Using r2SCAN in VASP 6.6.1, I searched for the share of Hg replaced by Zn at which Hg3Te2S (P3m1) has a mean nearest-neighbour distance of 2.521 Å, within 0.010 Å. Runs were only possible at 0, 11.1, 44.4, 77.8 and 100 %, so the answer is limited to those points.

A first run at 44.4 % yields 2.561 Å.

That is too high, and one run doesn't show which way to go, so the second run is at 77.8 %. It gives 2.515 Å. That is within tolerance of the target, so the search stops here.